Selection from crystals of four elements by band gap

To identify which of 9 crystals of four elements reaches a band gap of 3.432 eV within 0.200 eV, the band gap is calculated candidate by candidate with HSE06@PBE as implemented in GPAW. Prior to these calculations, the structures were relaxed with r2SCAN.

The table below lists the known mean atomic mass of each candidate.

```
candidate    structure  mean atomic mass (u)
Li2ZrWO6            R3                  38.5
KTlPb2I6          Amm2                 141.9
Sr2NbInO6        Fm-3m                  47.9
Na2SrPbS4        I-42m                  58.6
BaCaZr2O6        I-42m                  45.6
Cd12TeSeS10         P1                  78.2
Ba3SrTa2O9       P-3m1                  67.0
AlGa4As4P         Imm2                  63.7
Ag2GePbS4         Ama2                  78.0
```

Earlier results for crystals of four elements show that those with a higher mean atomic mass mostly have a smaller band gap. This trend was used to guide the choice of candidates.

The search is begun with BaCaZr2O6, giving 5.584 eV. The result lies above the target. Accordingly, Ag2GePbS4, whose mean atomic mass of 78.0 u is higher, is calculated next and gives 2.328 eV. From a straight line through the last two points, the target is expected near a mean atomic mass of 67.0 u. Among those remaining, Ba3SrTa2O9 (67.0 u) is nearest, and its calculation gives 5.215 eV. After three runs, the search was concluded without a match. A mean atomic mass between 67.0 u and 78.0 u is indicated for the sought crystal by the guiding rule and the data collected, but no untried candidate lies within that range. The nearest result was that of Ag2GePbS4, 2.328 eV.